**Finding the strain along [0001] under uniaxial stress that gives Hf2Ti3N5 (R-3m) a chosen mean nearest-neighbour distance**

The aim is to find the strain along [0001] under uniaxial stress that gives Hf2Ti3N5 (R-3m) a mean nearest-neighbour distance of 2.1651 Å, to within 0.0004 Å. Runs with PBEsol in SIESTA settle the question. Runs are available only at the following settings: -1, 0, +1 and +2 %.

Starting at 0 %, the calculation gives 2.1588 Å.

At this point the value is too low. We know that stretching a crystal usually moves its atoms apart. Following that, the next choice is +2 %, and the result is 2.1649 Å.

This is close enough to 2.1651 Å, so no further runs are needed.